So, for Ce2HfO6 (P-3m1): which strain along [0001] under uniaxial stress brings its volume per atom to 12.291 Å³, to within 0.005 Å³? We'll work it out with PBEsol, using GPAW. The runs are limited to -3, -2, -1 and 0 %, with nothing in between.

The first run, at 0 %, gives 12.323 Å³. So far the result is too high. The physics helps here: stretching a crystal usually gives it more volume. Following that, we pick -1 %, which comes out at 12.288 Å³. So we're within the tolerance, and that ends the search.